At which biaxial strain in the (001) plane does Mg2ZnCdTe4 (Cm) have a band gap of 1.896 eV, to within 0.020 eV? We address this with HSE06@PBE calculations in GPAW. All calculations start from structures that r2SCAN had already relaxed. The set of possible settings was limited to -1.5, 0, +1.5 and +3 %.

At 0 %, the calculation yields 2.178 eV.

The value is too high. A single run cannot show the trend, so we also run at +3 %. That gives 1.903 eV. This value meets the target of 1.896 eV within the tolerance. The search is complete.